At which pressure does HfTiPb2O6 (Amm2) reach a lattice parameter a of 4.0627 Å, within 0.0020 Å? I worked this out with MACE-MPA-0+D3(BJ) calculations in MACE. Runs are possible at 0, 1.5, 3 and 6 GPa and at no setting in between.

I started at 6 GPa, which gave 4.0226 Å.

With the current value too low, and given that pressure usually shortens the lattice parameters, the sensible next step was 1.5 GPa. It produced 4.0527 Å.

A straight line through the last two runs reaches the target at about 0.0 GPa. The nearest setting available is 0 GPa, which gave 4.0616 Å.

That was close enough, so the search ended after three runs.